Pressure needed for a chosen volume per atom in Hf2TiNb2C5 (I4mm)

The volume per atom of Hf2TiNb2C5 (I4mm) should come to 11.129 Å³, give or take 0.020 Å³. We vary the pressure and compute the volume per atom with PBEsol in VASP. We can only run the calculations at 0, 2, 4, 6 and 8 GPa.

Starting at 0 GPa yields 11.283 Å³. The value so far is too high. Since pressure lowers the volume per atom, the next setting is 4 GPa. It gives 11.127 Å³. The value is close enough. The search ends after two runs. Exactly 11.129 Å³ would need about 3.95 GPa, by interpolation between runs.